**Controlling the band gap of NaAuTe4 (P2/c) through the pressure**

Calculations with LAK in VASP were used to establish the pressure at which NaAuTe4 (P2/c) attained a band gap of 0.53 eV, with a tolerance of 0.02 eV. Prior to these calculations, the structures were relaxed with r2SCAN. The grid of settings comprised 0, 2, 4 and 8 GPa only.

The initial setting was 2 GPa, giving 0.60 eV. Since the value was above the target and one run gave no indication of direction, a second calculation was performed at 0 GPa, yielding 0.70 eV. According to a linear estimate based on the last two runs, the target lay at about 3.4 GPa. The next run was therefore made at 4 GPa, giving 0.52 eV. This was within the tolerance, and the search ended.